For LiCl (rock salt), the pressure that brings the lattice parameter a to 4.91 Å within 0.01 Å was sought through calculations with PBE+D3 in SIESTA. Calculations can be performed only at the following settings: 0, 2.5, 5 and 7.5 GPa.

The calculation at 0 GPa, the first of the series, gave 5.11 Å. The result up to this point was too high. This, together with the fact that pressure usually shortens the lattice parameters, led to 5 GPa being calculated next, and 4.91 Å was obtained. The search was concluded at 5 GPa, where 4.91 Å meets the target, after two runs.